From a set of 10 crystals of three elements, a crystal with an elastic constant C12 of 161.8 GPa is sought, with a tolerance of 7.0 GPa. The elastic constant C12 is computed for one candidate at a time using MACE-MPA-0 in MACE 0.3.16.

For all candidates, the mean nearest-neighbour distance has already been calculated. The values are collected below.

\begin{tabular}{lr}
\hline
candidate & mean nearest-neighbour distance (Å) \\
\hline
GaIn4Sb5 (I-4m2) & 2.81 \\
NbAlC2 (P4/mmm) & 2.21 \\
Fe2CoPt (P-6m2) & 2.54 \\
NaYBi (I4/mmm) & 3.11 \\
Fe2PdRh (P4/mmm) & 2.65 \\
Ru2Pb2O5 (P4/mmm) & 2.16 \\
AuPd2Sn (P-6m2) & 2.74 \\
TaV4C5 (I4/mmm) & 2.05 \\
Hf6CO (P312) & 2.24 \\
TiNb2N3 (P-6m2) & 2.20 \\
\hline
\end{tabular}

For crystals of three elements, previous results indicate that the elastic constant C12 is mostly lower where the mean nearest-neighbour distance is larger. The next candidate is chosen on this basis.

The first candidate is TaV4C5, whose elastic constant C12 comes out as 258.2 GPa.

The value lies above the target. The search therefore moves to Fe2CoPt, whose mean nearest-neighbour distance of 2.54 Å is larger, and obtains 159.5 GPa.

This crystal is therefore the one sought, and the search ends after two runs.